# Search among crystals of two elements for a prescribed effective electron mass

The search concerns which of 8 crystals of two elements has an effective electron mass of 0.197 mₑ to within 0.009 mₑ. Candidates are evaluated one by one using HSE06 in the unnamed plane-wave code. The geometries used here were obtained from an earlier relaxation with PBEsol.

Earlier calculations provide the band gap of every candidate, and these values are collected below.

```
candidate  structure  band gap (eV)
Sr3As2          R-3c          1.516
Sr3As2         P-3m1          1.122
GeO2          P2_1/c          5.020
Sr3As2          Immm          0.614
Y2Se3          P-3m1          1.837
SnO2          P2_1/c          2.017
SiO2          P2_1/c          7.566
Sr3As2          Fdd2          1.438
```

Among crystals of two elements, a larger effective electron mass has mostly been found together with a larger band gap in earlier work. The selection is guided accordingly.

The search begins with SnO2, for which an effective electron mass of 0.262 mₑ is calculated.

A smaller band gap is sought next because the value is too high, and Sr3As2 (Immm), with a band gap of 0.614 eV, gives 0.193 mₑ.

With this value, the target of 0.197 mₑ is reached, and this crystal was taken as the answer after two runs.